The question is which of 17 crystals that contain oxygen has a density of 2.142 g/cm³, within 0.100 g/cm³. The density is calculated with rigid-ion Morse in LAMMPS 22 Jul 2025, one candidate at a time.

The mean atomic mass of each candidate is already known and is listed in the following table.

```
candidate	mean atomic mass (u)
Ba2Zr2Ti3O12 (R-3)	41.72
Si2GeSnO8 (C2/m)	31.29
Sr2TiGeO6 (Fm-3m)	39.17
MgSnO3 (Pnma)	38.20
Al2Si2O7 (Fd-3m)	20.19
Sr2CaZr2O7 (I4mm)	42.48
Ba2SiGeO6 (Fm-3m)	47.14
Si3SnO8 (Cmmm)	27.58
Zr4GeO10 (Immm)	39.83
Si2GeSnO8 (Immm)	31.29
SiO2 (C222_1)	20.03
MgSiO3 (Pbcn)	20.08
SnO2 (P4_2/mnm)	50.24
BaSr3Sn4O12 (P-42m)	53.35
Ca2SnO4 (Pbam)	37.55
Si2GeO6 (C2/c)	24.98
Li2Ge2O5 (Ccc2)	26.57
```

Earlier results for crystals that contain oxygen show that those with a higher mean atomic mass mostly have a higher density, and this trend guided the choice.

The first candidate is BaSr3Sn4O12, whose density comes out as 6.514 g/cm³. Too high a value calls for a lower mean atomic mass, so SiO2, with 20.03 u, follows and gives 2.191 g/cm³. This crystal is therefore the one that was sought, and the search ended there.